Searching films that contain tellurium for a given ionisation energy

I ask which of 13 films that contain tellurium has an ionisation energy of 5.1 eV, within 0.1 eV, and calculate the ionisation energy for one candidate at a time with r2SCAN in VASP.

The following table collects the band gaps of the candidates, taken from earlier calculations.

| candidate | crystal structure | film | band gap (eV) |
|---|---|---|---|
| ZnCd2TeSe2(11-20) | P3m1 | 6.6 Å | 1.912 |
| Hg2TeSe(11-20) | R3m | 4.6 Å | 1.450 |
| Ge4SnTe4Se(11-20) | R3m | 6.3 Å | 0.809 |
| SnPb4Te2S3(010) | I4mm | 12.5 Å | 0.645 |
| MgCd2Te2Se(010) | Cm | 9.0 Å | 2.253 |
| NiTeSe(11-20) | P3m1 | 3.7 Å | 0.201 |
| Cd2HgTe2Se(11-20) | P3m1 | 4.5 Å | 1.913 |
| Pb3TeSe2(010) | C2/c | 19.8 Å | 0.613 |
| SnPbTe2(110) | P4/mmm | 6.4 Å | 1.008 |
| InTlTe2(101) | I4/mcm | 10.9 Å | 1.132 |
| PbTe(110) | rock salt | 13.7 Å | 1.101 |
| MgZnTe2(11-20) | R3m | 8.8 Å | 2.610 |
| Pb2TeS(11-20) | R-3m | 10.9 Å | 0.442 |

Among films that contain tellurium, a larger band gap has mostly gone with a higher ionisation energy in earlier results. I let this guide which candidate to try.

Beginning with Pb2TeS(11-20), I get 4.6 eV.

The value falls short of the target. Next comes PbTe(110), with a larger band gap of 1.101 eV, and it gives 4.9 eV.

From the last two results, a straight line points to a band gap of about 1.540 eV. I take Hg2TeSe(11-20), whose band gap of 1.450 eV is the closest remaining, and get 5.4 eV.

A linear estimate from the last two results places the target near a band gap of 1.241 eV. The closest remaining candidate is InTlTe2(101) (1.132 eV). It gives 5.1 eV.

This is the crystal I was looking for.